Using PBEsol in GPAW 26.7.0, we search for the strain along [100] under uniaxial stress at which the effective electron mass of K2MnS2 (Ibam) comes to 3.878 mₑ, allowing a deviation of 0.007 mₑ. The calculations cover only the settings -1.5, -0.75, 0, +0.75 and +1.5 %.

The search opens with a run at 0 %. It yields 3.899 mₑ. The result lies above the target. Since a single run does not show the direction, we try -0.75 % next and obtain 3.938 mₑ. A straight line through the two latest runs meets the target near +0.40 %. The closest setting on offer is +0.75 %. It returns 3.864 mₑ. No available setting meets the target of 3.878 mₑ. It lies between the results for the neighbouring settings 0 % and +0.75 %, but both miss the tolerance. The search reports +0.75 % as the closest, with 3.864 mₑ, and a linear interpolation places the target at about +0.45 %.